Our question is which of 9 gallium-doped crystals that contain oxygen has a maximum gap near the Fermi level equal to 2.463 eV, within a tolerance of 0.100 eV. We answer it by calculating one candidate at a time, with PBE in VASP.

We start from earlier calculations, which provide the change in volume per atom of each candidate. The following table summarizes them.

| candidate | crystal structure | defect | change in volume (%) |
|---|---|---|---|
| BaMgMnO3 | Imm2 | Ga-doped, cell of 36 atoms | 0.63 |
| ScIn3O6 | R3 | Ga-doped, cell of 30 atoms | -2.23 |
| Mg3ZnO4 | P3m1 | Ga-doped, cell of 32 atoms | 0.89 |
| In2O3 | R-3c | Ga-doped, cell of 30 atoms | -2.11 |
| HfSiGe2O8 | Pmmm | Ga-doped, cell of 36 atoms | 0.85 |
| SiGeO4 | P2_1/c | Ga-doped, cell of 36 atoms | 2.52 |
| NaYC2O6 | C2 | Ga-doped, cell of 30 atoms | 5.51 |
| MgZnO2 | Amm2 | Ga-doped, cell of 24 atoms | 1.98 |
| ZrHfGe2O8 | I-4 | Ga-doped, cell of 24 atoms | 0.92 |

Within gallium-doped crystals that contain oxygen, earlier results show that the maximum gap near the Fermi level is mostly larger when the change in volume per atom is larger. This observation guides the choice that follows.

1. Our starting candidate is Ga-doped In2O3, whose maximum gap near the Fermi level is found to be 0.981 eV.
2. This is too low, so we next choose a crystal with a larger change in volume per atom: Ga-doped HfSiGe2O8, whose change in volume per atom is 0.85 %. It gives 1.677 eV.
3. The result lies below the target. We therefore turn to Ga-doped SiGeO4, which has a larger change in volume per atom of 2.52 %, and obtain 2.517 eV.

This crystal therefore meets the target of 2.463 eV, and the search is complete. It took three runs.